Matching a given band gap among crystals of space group P321

Which of 13 crystals of space group P321 has a band gap of 2.8 eV, within 0.2 eV? To answer this, the band gap is computed for each candidate in turn, with r2SCAN in VASP. Values of mean nearest-neighbour distance from earlier calculations are available for all candidates and are given below.

```
candidate,mean nearest-neighbour distance (Å)
HfSiO4,1.745
TiSiO4,1.694
LiCu2F6,1.875
ZrSiO4,1.755
LiIn2F6,2.011
SnCO4,1.611
GeSnO4,1.815
Na2LiF6,2.092
Si3SnC2,1.923
K3Sb2Cl9,2.726
Al10WMo,2.733
Si3Sn2C,2.080
CaCO3,1.506
```

Among crystals of space group P321, earlier calculations indicate that those with a larger mean nearest-neighbour distance generally have a smaller band gap, and the selection was made on this basis. For the first candidate, Si3SnC2, the band gap comes out as 1.1 eV. To raise the result, a candidate with a smaller mean nearest-neighbour distance is selected: TiSiO4 (1.694 Å), giving 4.2 eV. By a straight line through the last two points, the target corresponds to a mean nearest-neighbour distance of about 1.797 Å. GeSnO4, with 1.815 Å, is the closest of the remaining crystals and gives 2.9 eV. Its value lies within the tolerance, and it is thus the crystal sought.